Searching crystals of three elements for a target band gap

The runs below search 11 crystals of three elements for one with a band gap of 1.00 eV, within 0.06 eV. Candidates are taken in turn, and each is calculated with G0W0@PBE in VASP. The crystal structures used here had already been relaxed with PBE+D3(BJ) before these calculations were run.

Each candidate's mean atomic mass was already known, and these values are collected below.

| candidate | mean atomic mass (u) |
|---|---|
| W3MoS8 (P-6m2) | 75.3 |
| Mg2AsBr (R3m) | 50.9 |
| Ga3InTe4 (P3m1) | 104.3 |
| AlInS3 (Cm) | 47.6 |
| PtSnS4 (P-3m1) | 73.7 |
| HfSn2S6 (P-3m1) | 67.6 |
| GaSBr (Pmmn) | 60.6 |
| ZrPtS4 (P2/m) | 69.1 |
| KNbCl6 (F-43m) | 43.1 |
| WTeSe (R3m) | 130.1 |
| SbSI (P2_1/m) | 93.6 |

Earlier results for crystals of three elements show that those with a higher mean atomic mass mostly have a smaller band gap, and this guided the choice of candidates.

A first calculation, for HfSn2S6, returns 1.82 eV. Being above the target, this calls for a higher mean atomic mass. The next candidate is therefore SbSI, whose mean atomic mass of 93.6 u leads to 2.01 eV. The result for SbSI moved away from the target, against the rule of thumb, which shows that the mean atomic mass is not all that matters. The search continues from here. Being above the target, this calls for a higher mean atomic mass. The next candidate is therefore WTeSe, whose mean atomic mass of 130.1 u leads to 0.98 eV. With this the search ended, since this crystal meets the target of 1.00 eV, after three runs in total.